At what biaxial strain in the (10-10) plane is the in-plane stress of SrAuAs (P6_3/mmc) equal to -2.996 GPa, within 0.400 GPa? We answer with vdW-DF-C09 runs in SIESTA. We may compute the crystal at -3, -1.5, +1.5 and +3 % and at no other setting.

The first run, at +1.5 %, gives 1.608 GPa. So far the result is too high, and more stretching needs more tensile stress. This points to -3 %, which gives -3.866 GPa. Between -3 % and +1.5 % the result crosses the target, so the next setting is -1.5 %. It gives -1.831 GPa. Between -3 % and -1.5 % the result passes -2.996 GPa, but no available setting lies within the tolerance. Best: -3 %, giving -3.866 GPa. A straight line through the two results gives about -2.4 % for -2.996 GPa.

The table below collects each run in turn, from first to last.

| strain (%) | in-plane stress (GPa) |
|---|---|
| 1.5 | 1.608 |
| -3 | -3.866 |
| -1.5 | -1.831 |